I ran PBEsol in the unnamed code to find the share of Pt replaced by Au at which TiPt8 (I4/mmm) reaches a lattice parameter a of 8.64 Å. The tolerance was 0.02 Å. At the moment the only settings I can compute are 0, 37.5, 50, 87.5 and 100 %.

At 50 %, the first result is 8.52 Å. That is too low. One run doesn't show which way to go, so I made a second one at 100 %. It gives 8.77 Å. A linear estimate through the last two runs points to about 74 %. 87.5 % is the nearest setting available, and it gives 8.64 Å. That is within the tolerance, so the search stops here.